For Al2AsP (P3m1), which biaxial strain in the (0001) plane brings the minimum direct gap to 2.24 eV, give or take 0.03 eV? We find out by running G0W0@PBE in ABINIT. The structures used here had already been relaxed with PBE. Only the settings 0, +1, +2 and +3 % can actually be computed here.

A first run at 0 % comes out at 2.57 eV.

We started at the edge of the range and landed too high. From here the search can only go one way, so we try +2 %. This gives 2.25 eV. This lands close enough to 2.24 eV, and we stop.